# Target volume per atom of GaSe (R3m): determination of the biaxial strain in the (0001) plane

Target: a volume per atom of 25.360 Å³ for GaSe (R3m), within 0.060 Å³, set by biaxial strain in the (0001) plane. Runs use PBE+D3(BJ) in GPAW 26.7.0. The choice of setting is restricted to 0, +1, +2 and +3 %.

The first run, at 0 %, gives 24.536 Å³.

With the value too low and given that stretching a crystal usually gives it more volume, the next run uses +2 %. It gives 25.175 Å³.

The last two runs, joined by a straight line, reach the target at about +2.6 %. The run at +3 %, the nearest setting, yields 25.484 Å³.

No setting meets the tolerance. The target 25.360 Å³ lies between the results for +2 % and +3 %, but neither is close enough. The nearest is +3 %, with 25.484 Å³. Linear interpolation reaches the target at about +2.6 %.